**Density of Ba2TiOF6 (Cc) as a function of strain along [010] under uniaxial stress**

At which strain along [010] under uniaxial stress does Ba2TiOF6 (Cc) have a density of 4.69 g/cm³, within 0.01 g/cm³? To be answered by PET-OMat-S calculations in UPET 0.3.1. Runs are available only at -3, -1.5, 0, +1.5 and +3 %.

At 0 %: 4.65 g/cm³. Because stretching a crystal usually lowers its density, a value that is too low calls for a step toward -3 %. Run at -3 %: 4.69 g/cm³. This is within the tolerance around the target of 4.69 g/cm³, so the search ends here after two runs.